At which pressure does the lattice parameter c of Ga3InSe2S2 (P3m1) reach 15.53 Å, within 0.04 Å? Calculations with PBE+D3(BJ) in GPAW answer this. The calculations are limited to 0, 1.5, 3 and 4.5 GPa.

Starting at 0 GPa, we obtain 15.90 Å.

Because pressure usually shortens the lattice parameters, a result that is too high points to 1.5 GPa. That run gives 15.52 Å.

That is within tolerance, so no further run is needed. The search took two runs.